Looking for the right minimum optical phonon frequency among crystals of space group P4/mmm that contain palladium

Here we have 12 crystals of space group P4/mmm that contain palladium, and we want the one whose minimum optical phonon frequency is 47.42 cm⁻¹, within 3.00 cm⁻¹. We'll compute minimum optical phonon frequency candidate by candidate with MACE-MPA-0 in MACE. Let's start from what we have: the bulk modulus of every candidate, known from earlier calculations.

| candidate | bulk modulus (GPa) |
|---|---|
| Fe2Co2NiPd | 167.5 |
| Fe2NiPd | 159.9 |
| Al2Pd9Ge | 151.1 |
| MnCoPd6 | 148.6 |
| TiCo2PdSi8 | 142.5 |
| Fe9CoPd2 | 180.8 |
| V3Cd8Pd | 69.8 |
| NaGa6Pd | 49.8 |
| Fe9NiPd2 | 177.9 |
| TiFePd6 | 174.7 |
| FePdIr6 | 320.0 |
| CoPdSn4 | 79.4 |

In crystals of space group P4/mmm that contain palladium, the trend from earlier results is that the minimum optical phonon frequency is mostly higher where the bulk modulus is higher. We'll let that guide the choice. First up is MnCoPd6: 90.91 cm⁻¹. Since the result is above the target, we pick V3Cd8Pd with its lower bulk modulus of 69.8 GPa. That gives 47.19 cm⁻¹. That's within the tolerance of the target, so we have found our crystal.